The task was to find the biaxial strain in the (001) plane that brought the maximum atomic spin moment of MnFe2Ni3 (P2/m) to 2.345 μB, within 0.008 μB. Calculations were done with LDA in SIESTA. All structures had first been relaxed with PBEsol. Only the settings -2, -1, 0, +1 and +2 % were accessible to the calculations.

The search began at +2 %, with a result of 2.446 μB. With the first run at one end of the range and its value too high, the remaining settings all lay on one side. We ran 0 % next and obtained 2.384 μB. From a straight line through the last two points, the target lay at about -1.3 %. The run at -1 %, the nearest setting, gave 2.340 μB. That result lay close enough to the target of 2.345 μB, so no further runs were made.

All runs are collected in the following table in the order they were carried out.

```
strain (%),max. spin moment of an atom (μB)
2,2.446
0,2.384
-1,2.340
```